Goal: find which of 10 crystals of the CdI2 type comes to a bulk modulus of 17.74 GPa, within 1.00 GPa. I ran rev-vdW-DF2 in VASP, one candidate after another. I collected the mean nearest-neighbour distance of the candidates from earlier calculations in this table:

```
candidate  mean nearest-neighbour distance (Å)
NiBr2                                   2.5335
MgCl2                                   2.5055
NiCl2                                   2.3847
WSe2                                    2.5626
SnSe2                                   2.7464
MgI2                                    2.9287
TaS2                                    2.4748
SiSe2                                   2.4851
GeSe2                                   2.5896
VS2                                     2.3429
```

Earlier results for crystals of the CdI2 type show that those with a larger mean nearest-neighbour distance mostly have a lower bulk modulus. I used this to guide the choice.

For SiSe2, the first one I calculated, the bulk modulus is 39.57 GPa. To bring the value down I chose MgI2, with a larger mean nearest-neighbour distance (2.9287 Å). It gives 17.88 GPa. This crystal fits the target within the tolerance, and I stopped the search after two runs.